The volume per atom of Si2Bi2O (I4/mmm) as a function of pressure

For Si2Bi2O (I4/mmm), the volume per atom depends on the pressure. We look for the setting that gives 29.779 Å³, within 0.100 Å³, using PBE in CP2K 2026.2. Only a fixed set of settings can be run: 0, 1, 2 and 3 GPa.

We start at 1 GPa. The result is 30.206 Å³.

Here the result is too high. Since pressure lowers the volume per atom, we can tell where to look rather than guess. The next run uses 2 GPa, and it yields 29.514 Å³.

We have now tried 1 GPa and 2 GPa, which sit next to each other among the settings. Their results lie on either side of 29.779 Å³, but neither is close enough. The best we can report is 2 GPa, with 29.514 Å³. A straight line between the two points meets the target at roughly 1.6 GPa.